### A screen of crystals that contain barium for a target shear modulus

We searched 11 crystals that contain barium for a shear modulus of 104.1 GPa (within 3.0 GPa). The shear modulus of each candidate was computed in turn with LDA in GPAW. The following table collects the formation energy for each candidate, as obtained in earlier calculations.

```
candidate   structure  formation energy (eV/atom)
BaSrZrTiO6      F-43m                      −3.582
BaAgAs          P-6m2                      −0.790
BaMg2Bi2        P-3m1                      −0.682
BaMg2Sb2        P-3m1                      −0.809
Ba2ZrTiO6       Fm-3m                      −3.586
BaNaAs          P-6m2                      −0.748
Ba3SrLi4P4       C2/m                      −0.984
Ba2TaSbO6       Fm-3m                      −2.842
BaScGeH         P-6m2                      −0.649
Ba2SnS3         P-3m1                      −1.610
BaSr3Li4P4       C2/m                      −1.025
```

Among crystals that contain barium, a higher formation energy has mostly gone together with a lower shear modulus in earlier results. This trend guides which candidate we try next.

The search starts with BaAgAs, which gives 33.1 GPa.

Since the value is too low, the next candidate should have a lower formation energy. We chose Ba2TaSbO6, with −2.842 eV/atom, and found 63.1 GPa.

Being below the target, this calls for a candidate with a lower formation energy. Ba2ZrTiO6, at −3.586 eV/atom, gives 113.3 GPa.

The last two results, joined by a straight line, suggest a formation energy of about −3.450 eV/atom. Among the remaining crystals, BaSrZrTiO6 with −3.582 eV/atom is closest. Its result is 108.2 GPa.

None of the candidates left untried has a formation energy between −3.582 eV/atom and −2.842 eV/atom, which is where the results and the search rule place the crystal we want. We therefore close the search without a match. Of all the crystals computed, BaSrZrTiO6 came nearest, at 108.2 GPa.